Sn (I4_1/amd): search over biaxial strain in the (001) plane for a target volume per atom

I am searching for the biaxial strain in the (001) plane that brings the volume per atom of Sn (I4_1/amd) to 26.952 Å³, within 0.100 Å³. Each run is a TPSS calculation in VASP 6.6.1. My runs have to be done at one of -3, -1.5, 0, +1.5 and +3 %.

Run 1 at 0 %: 27.590 Å³. Result is too high. From physics, stretching a crystal usually gives it more volume. Next I ran -1.5 %, and it gave 27.004 Å³. Good enough: the result is within tolerance, and I made two runs in total.